Crystals of space group P2_13: selection by elastic constant C11

Among 13 crystals of space group P2_13, one with an elastic constant C11 of 74 GPa (tolerance 10 GPa) is sought. Candidates are calculated one by one using PET-MAD-S 1.6 in UPET 0.3.1.

Starting point: mean nearest-neighbour distance per candidate, from earlier calculations.

```
candidate	mean nearest-neighbour distance (Å)
BaPtPb	2.90
RuSi	2.38
CoSi	2.28
PtSbAs	2.58
IrSi	2.44
PdSi	2.54
OsPb	2.76
BeAu	2.51
AlRu	2.47
NiSi	2.32
BaPtSn	2.82
FeSi	2.25
RuGe	2.43
```

For crystals of space group P2_13, earlier results link a larger mean nearest-neighbour distance to a mostly lower elastic constant C11. The next candidate is chosen on that basis.

OsPb is calculated first and gives 205 GPa. Above target. The next candidate, BaPtPb, has a larger mean nearest-neighbour distance of 2.90 Å and returns 59 GPa. A straight line through the last two results puts the target at a mean nearest-neighbour distance of about 2.89 Å. Of the remaining candidates, BaPtSn (2.82 Å) is nearest. It gives 80 GPa. The value agrees with 74 GPa within tolerance, which identifies this crystal as the one being searched for.